Search among films that contain titanium for a set density of states near the Fermi level

Task: find which of 12 films that contain titanium has a density of states near the Fermi level of 0.252 states/eV per atom, within 0.030 states/eV per atom. The density of states near the Fermi level is calculated for one candidate at a time, with r2SCAN in the unnamed plane-wave code.

Earlier calculations give the mean nearest-neighbour distance of each candidate:

| candidate | crystal structure | film | mean nearest-neighbour distance (Å) |
|---|---|---|---|
| HfTiSi3Ge(100) | C2 | 8.6 Å | 2.56 |
| MgTi(110) | CsCl type | 14.1 Å | 2.84 |
| Ti2O(10-10) | CdI2 type | 12.9 Å | 2.09 |
| Ti2SiGe(010) | C2/m | 3.7 Å | 2.61 |
| TiAlAg2(110) | P4/mmm | 4.2 Å | 2.67 |
| Ti3Ta2VC3(11-20) | – | 9 Å, V at the surface | 2.05 |
| Zr3Ti3SiGe2(10-10) | P-62m | 12.1 Å | 2.66 |
| Ti3AlN4(11-20) | P3m1 | 6.4 Å | 1.88 |
| ZrHfTi2Si4(100) | – | 10 Å, Hf at the surface | 2.55 |
| TiNbC2(110) | P4/mmm | 6.6 Å | 2.14 |
| TiNbSi4(110) | F222 | 8.3 Å | 2.51 |
| Ti3CN2(10-10) | P-3m1 | 7.9 Å | 1.98 |

In earlier results for films that contain titanium, mean nearest-neighbour distance and density of states near the Fermi level mostly rise together. A larger mean nearest-neighbour distance points to a higher density of states near the Fermi level. The next candidate is picked on that basis.

We start with ZrHfTi2Si4(100). Result: 0.530 states/eV per atom. Above target. Next candidate: TiNbC2(110), whose mean nearest-neighbour distance is smaller at 2.14 Å. Result: 0.258 states/eV per atom. That matches the target of 0.252 states/eV per atom. This is the crystal sought.